Finding a wanted Debye temperature among crystals of space group P-43m

Among 14 crystals of space group P-43m, we look for a Debye temperature of 554.0 K, give or take 20.0 K. The candidates are calculated one after another using MACE-MPA-0 in MACE.

For each candidate, the volume per atom is known from earlier calculations and appears below.

```
candidate    volume per atom (Å³)
Ti3V5Cr16                  12.956
Si7C                       17.331
Si3P4                      18.921
Ga3InP4                    22.377
Cu3BiS4                    20.491
In4Sb3As                   34.514
V4Fe7RhSi4                 11.223
Si3SnC4                    11.766
Y4Pt4GeSn3                 24.471
Zr4CoIr3Sb4                20.593
Hg3Sb2P4                   26.597
Zr3GeO8                    11.243
Na3LiI4                    42.764
Li4Mg4As3P                 19.525
```

In earlier results for crystals of space group P-43m, volume per atom and Debye temperature mostly move in opposite directions: a larger volume per atom tends to mean a lower Debye temperature.

1. We start with Y4Pt4GeSn3, whose Debye temperature comes out as 168.8 K.
2. That is too low, so the next candidate should have a smaller volume per atom: V4Fe7RhSi4, with 11.223 Å³. It gives 557.6 K.

That lies close enough to 554.0 K, so this is the crystal the search was meant to find.